Finding the strain along [001] under uniaxial stress at which LiF (rock salt) reaches a given band gap

The question is this. At which strain along [001] under uniaxial stress does the band gap of LiF (rock salt) reach 8.98 eV, within 0.01 eV? Calculations with PBEsol in Quantum ESPRESSO will answer it. Runs are possible at 0, +1, +2 and +3 %, and at no other setting.

The search starts at 0 %, which gives 9.04 eV. The value from the first run is too high. That run used the outermost setting, so nothing lies further in that direction. We therefore turn to +1 %, and obtain 8.98 eV. This lies within the tolerance of the target, so the search ends.